## Searching crystals that contain zinc for a given volume per atom

Among 15 crystals that contain zinc, we look for one with a volume per atom of 9.063 Å³, to within 0.600 Å³. Each candidate is calculated in turn, with LDA in CP2K.

For each candidate we already know the mean atomic mass, shown in the table below.

\begin{tabular}{lr}
\hline
candidate & mean atomic mass (u) \\
\hline
Zn3Si2GeN6 (C2/m) & 34 \\
Zn3HgTe2Se2 (P3m1) & 101 \\
ZnHgSe2 (P3m1) & 106 \\
ZnCd2Br4F2 (P4/mmm) & 72 \\
ZnF2 (rutile) & 34 \\
ZnCd2O3 (C2/m) & 56 \\
MgZn3Te2Se2 (P3m1) & 79 \\
Zn7SeS6 (Imm2) & 52 \\
MgZn (CsCl type) & 45 \\
Zn5TeS4 (R-3m) & 58 \\
Mg5ZnTe6 (P-31m) & 79 \\
ZnCdSnO4 (Imma) & 51 \\
ZnHg3Se2S2 (P3m1) & 111 \\
Zn5Se2S3 (Cm) & 58 \\
Zn2SO (P-4m2) & 45 \\
\hline
\end{tabular}

Earlier results for crystals that contain zinc show that those with a higher mean atomic mass mostly have a larger volume per atom. We use this to guide the choice. The first candidate is Zn2SO, and its volume per atom comes out as 14.765 Å³. Above the target, so we choose Zn3Si2GeN6, whose mean atomic mass of 34 u is lower, and obtain 8.660 Å³. That matches 9.063 Å³ within the tolerance, so this crystal is our answer.